Calculations with Stillinger-Weber in LAMMPS are used to find the biaxial strain in the (001) plane at which the volume per atom of ZnSe (zinc blende) comes to 23.305 Å³, within 0.040 Å³. Only the settings 0, +1.2, +2.4 and +3.6 % are available for the runs.

A first run was made at 0 %, giving 22.773 Å³. The value obtained so far is too low. Since stretching a crystal usually gives it more volume, the next run is made with +1.2 %, which gives 23.039 Å³. Drawing a straight line through the last two results gives about +2.4 % for the target. At +2.4 %, the nearest setting available, 23.299 Å³ was found. The tolerance is met, so the search is ended here.

All runs described above are listed below in the order in which they were carried out.

| strain (%) | volume per atom (Å³) |
|---|---|
| 0 | 22.773 |
| 1.2 | 23.039 |
| 2.4 | 23.299 |